## Finding the biaxial strain in the (010) plane that gives TeSe5 (C2) a wanted strain normal to the plane

At which biaxial strain in the (010) plane does TeSe5 (C2) have a strain normal to the plane of 3.359 %, within 0.300 %? We answer this question with LDA calculations in CP2K. Only the settings -3, -1.5, +1.5 and +3 % are open to us for calculations.

We start at +1.5 % and obtain -1.306 %.

The current value is too low, and a crystal that is stretched in a plane usually gets thinner across it. The next setting is therefore -3 %. It returns 3.166 %. Since the value is within the tolerance, the search ends.